Screening barium-doped crystals for a target change in volume per atom

Calculations with PBE in VASP, done for one candidate at a time, are used to find which of 12 barium-doped crystals has a change in volume per atom of 4.094 %, within 0.200 %. Listed below is the distance to the site's neighbours for each candidate, as found in earlier calculations.

| candidate | crystal structure | defect | mean distance to neighbours (Å) |
|---|---|---|---|
| CsO2 | I4/mmm | Ba-doped, cell of 24 atoms | 2.8303 |
| CsMgCl3 | P6_3/mmc | Ba-doped, cell of 30 atoms | 3.7388 |
| NaH | I4/mmm | Ba-doped, +1% biaxial strain in the (001) plane, cell of 32 atoms | 2.6269 |
| K5Sr2Sb3 | I4/mmm | Ba-doped, cell of 30 atoms | 3.9361 |
| Sr3HfTi2O9 | P4/mmm | Ba-doped, cell of 30 atoms | 2.8546 |
| Rb2CaSnCl6 | R3 | Ba-doped, cell of 30 atoms | 3.1946 |
| K2CaC2O6 | R-3m | Ba-doped, cell of 44 atoms | 2.9473 |
| LaNdH6 | R-3m | Ba-doped, cell of 32 atoms | 2.5593 |
| RbLuSe2 | R-3m | Ba-doped, cell of 28 atoms | 3.3463 |
| K | bcc | Ba-doped, cell of 32 atoms | 4.6144 |
| Sr2ZrSnO6 | I4/m | Ba-doped, cell of 30 atoms | 2.8270 |
| SrPt2 | cubic Laves | Ba-doped, cell of 24 atoms | 3.3376 |

Among barium-doped crystals, a larger distance to the site's neighbours has mostly gone with a smaller change in volume per atom in earlier results, and the search uses this as a guide.

A first calculation, for Ba-doped K, yields a change in volume per atom of -0.291 %. For Ba-doped RbLuSe2, chosen for its smaller distance to the site's neighbours of 3.3463 Å after a result that was too low, the calculation gives -1.557 %. The result for Ba-doped RbLuSe2 moved away from the target, against the rule of thumb, so the distance to the site's neighbours is not all that counts. The search continues. The next candidate, Ba-doped LaNdH6, has a smaller distance to the site's neighbours (2.5593 Å), as the last result was too low. It gives 4.132 %. That is close enough to 4.094 %, so the search stops after three runs.